The goal is a mean nearest-neighbour distance of 2.2121 Å for TaWC2 (R-3m), with a tolerance of 0.0005 Å. We vary the strain along [0001] under uniaxial stress and calculate each case with PET-OMat-S in UPET 0.3.1. Not every setting can be computed. The runs are limited to 0, +1.2, +2.4 and +3.6 %.

The search begins at +2.4 %, and this run gives 2.2150 Å.
Here the result is too high. Since stretching a crystal usually moves its atoms apart, we can tell where to look rather than guess. The next run uses 0 %, and it yields 2.2085 Å.
Following the straight line through the last two runs leads to about +1.3 %. So the next run is at +1.2 %, which yields 2.2118 Å.
The result lies within the tolerance, so no further runs are needed.

The table below lists every run described above, in the order in which it was made.

| strain (%) | mean nearest-neighbour distance (Å) |
|---|---|
| 2.4 | 2.2150 |
| 0 | 2.2085 |
| 1.2 | 2.2118 |